## Searching among crystals of space group Pmc2_1 for a crystal with a chosen maximum zone-centre phonon frequency without LO shift

Among 13 crystals of space group Pmc2_1, the aim is to find a crystal with a maximum zone-centre phonon frequency without LO shift of 1149.7 cm⁻¹, within 20.0 cm⁻¹. Each candidate is calculated in turn, using PBEsol in the unnamed plane-wave code.

The table below gives the mean atomic mass of each candidate, which is available before the search begins.

```
candidate,mean atomic mass (u)
CdPbTe2,143.7
ZnBeSe2,58.1
TiSiO4,23.3
Pt2SiGe,122.7
GaAlP2,39.7
CaF2,26.0
PtIrSiGe,122.0
NiPtSi2,77.5
MgZnS2,38.5
HgCdTe2,142.1
MgZnSe2,61.9
MgZnTe2,86.2
MgZnO2,30.4
```

For crystals of space group Pmc2_1, a higher mean atomic mass has mostly been found together with a lower maximum zone-centre phonon frequency without LO shift in earlier results. The search uses this to decide which candidate to calculate next. Beginning with PtIrSiGe, the workflow obtains a maximum zone-centre phonon frequency without LO shift of 400.2 cm⁻¹. This is too low, so the next candidate should have a lower mean atomic mass. The choice is TiSiO4, whose mean atomic mass is 23.3 u, and it gives 1139.2 cm⁻¹. The result matches the target of 1149.7 cm⁻¹ within the tolerance, so the search stops with this crystal.